Screening sheets that contain bismuth for a chosen value of ionisation energy

The question is which of 12 sheets that contain bismuth has an ionisation energy of 5.30 eV to within 0.10 eV. The ionisation energy is obtained candidate by candidate from r2SCAN+D3(BJ) calculations in VASP 6.6.1.

Each candidate has already had its band gap calculated, and these earlier results are summarised below.

| candidate | form | band gap (eV) |
|---|---|---|
| BiBrO | 2 layers | 2.670 |
| MnBi2Te4 | single layer | 1.081 |
| Bi4Sb2Te9 | single layer | 1.011 |
| Bi2TeSe2 | 2 layers | 1.098 |
| BiBr3 | single layer | 3.382 |
| Bi2Te2Se | 3 layers | 0.710 |
| BiI3 | single layer | 2.925 |
| Bi2Sb4Te3Se6 | single layer | 0.991 |
| Bi2S3 | 2 layers | 1.130 |
| Bi3SbTe6 | single layer | 1.143 |
| BiSbTeSe2 | turned 180°, Se over Se | 1.034 |
| LuBiS2O | 2 layers | 0.773 |

To decide which candidate to try, we rely on earlier results for sheets that contain bismuth, in which those with a larger band gap mostly also have a higher ionisation energy. Bi3SbTe6 is calculated first, and its ionisation energy is 5.41 eV. The value is too high. A smaller band gap should help, so we take Bi4Sb2Te9, whose band gap is 1.011 eV, and obtain 5.31 eV. This crystal satisfies the target of 5.30 eV, which ends the search.